The question was which of 13 crystals of space group Pm-3m had a maximum atomic spin moment of 2.0 μB, within 0.2 μB. We calculated the maximum atomic spin moment one candidate at a time, with PBE in VASP 6.6.1.

The mean nearest-neighbour distance of every candidate was already known from earlier calculations. Here they are.

| candidate | mean nearest-neighbour distance (Å) |
|---|---|
| Mn3GaN | 2.043 |
| MnCd3O4 | 2.359 |
| Mn3InC | 2.135 |
| MnIn4Ni8Re3 | 2.603 |
| Mn3InN | 2.099 |
| Fe9Co7 | 2.462 |
| Mn3AlN | 2.040 |
| Mg3NiO4 | 2.113 |
| ZnCo3C | 2.021 |
| Eu3InO | 2.725 |
| Gd3AlC | 2.674 |
| Co3PbC | 2.112 |
| Mn3GeC | 2.052 |

The choice followed earlier results for crystals of space group Pm-3m. In these, the maximum atomic spin moment was mostly larger where the mean nearest-neighbour distance was larger.

Mn3GaN was calculated first. The maximum atomic spin moment was 1.0 μB.

Too low. The next candidate needed a larger mean nearest-neighbour distance. Mn3InC had 2.135 Å and gave 2.1 μB.

That result lay within the tolerance. This was the crystal looked for, found after two runs.